This section describes a search among 12 films with (010) faces that contain oxygen for an ionisation energy of 6.6 eV (tolerance 0.1 eV). Candidates were calculated sequentially with PBEsol in VASP. The following table lists, for each candidate, the mean nearest-neighbour distance established in earlier calculations.

| candidate | crystal structure | film | mean nearest-neighbour distance (Å) |
|---|---|---|---|
| Na3BiO4(010) | P2/c | 13.4 Å | 2.189 |
| K2PdO2(010) | Immm | 10.5 Å | 2.225 |
| Ca2PbO4(010) | Pbam | 4.9 Å | 2.174 |
| LiLa2TaO6(010) | P2_1/c | 8.6 Å | 2.019 |
| In2O3(010) | Pbcn | 5.5 Å | 2.086 |
| Li2NbSbO6(010) | Amm2 | 10.0 Å | 1.892 |
| Ag2O3(010) | Fdd2 | 6.4 Å | 1.958 |
| MgZn2O3(010) | Imm2 | 4.8 Å | 1.882 |
| TiSnO4(010) | Cmmm | 6.7 Å | 1.945 |
| Si2As2O(010) | Cmc2_1 | 6.3 Å | 1.951 |
| HfWN2O2(010) | Pc | 15.1 Å | 1.921 |
| ZrTiO4(010) | P2_1/m | 7.2 Å | 1.905 |

Earlier results for films with (010) faces that contain oxygen show that those with a larger mean nearest-neighbour distance mostly have a lower ionisation energy, and this trend was used to guide the choice of candidates.

For Si2As2O(010), taken first, the result is 5.1 eV.

As the result falls short of the target, we turned to Li2NbSbO6(010), whose mean nearest-neighbour distance is smaller (1.892 Å). The calculated value is 7.6 eV.

From the last two results, a linear estimate gives a mean nearest-neighbour distance of approximately 1.916 Å. Among the candidates not yet calculated, HfWN2O2(010) (1.921 Å) is nearest, and its value is 6.6 eV.

Its value matches the target of 6.6 eV within the tolerance, so this is the crystal being looked for.